Among 11 crystals that contain arsenic, one was sought with a formation energy of -0.91 eV/atom, within 0.07 eV/atom. The PBE+U calculations, run in VASP 6.6.1, took one candidate at a time.

The mean atomic mass was already known for every candidate, as the table below lists.

| candidate | mean atomic mass (u) |
|---|---|
| SrMn2As2O8 (R-3) | 36.56 |
| Ba2MnAs2O9 (P2_1/m) | 44.53 |
| LiMn2AsO6 (Cmm2) | 28.77 |
| Mn3As4O6F6 (I-43m) | 35.50 |
| Co2SbAsO6 (Cmcm) | 41.05 |
| Cr2Tl2As2O7 (P1) | 59.58 |
| Eu2AuAsP (Cmc2_1) | 121.36 |
| SrCr2As2O8 (P1) | 36.11 |
| Eu2Au12As6P (P-3) | 149.91 |
| Eu3Sb2As2 (Fdd2) | 121.32 |
| Gd2Mn12As3P4 (P-6) | 62.97 |

Among crystals that contain arsenic, a higher mean atomic mass had mostly gone together with a higher formation energy in earlier results. The search made use of this.

The calculation for Cr2Tl2As2O7, the first candidate, gave -1.60 eV/atom. Too low, and the search moved to a higher mean atomic mass, choosing Eu2AuAsP (121.36 u), which gave -0.89 eV/atom. This crystal met the target, and the search ended there.